This section asks what share of Se replaced by Te brings the volume per atom of CdSe (zinc blende) to 36.446 Å³. A tolerance of 0.300 Å³ applies, and the calculations use SevenNet-0 in SevenNet. The accessible settings are limited to 0, 25, 50, 75 and 100 %.

The first setting tried is 50 %. It gives 33.062 Å³. This value is too low. One run does not show which way to move, so a second run is made at 75 %. It gives 34.732 Å³.

Since the last step fell short, the setting is pushed further to 100 %. The result is 36.426 Å³. The target of 36.446 Å³ is thus met within the tolerance. The search ends after three runs.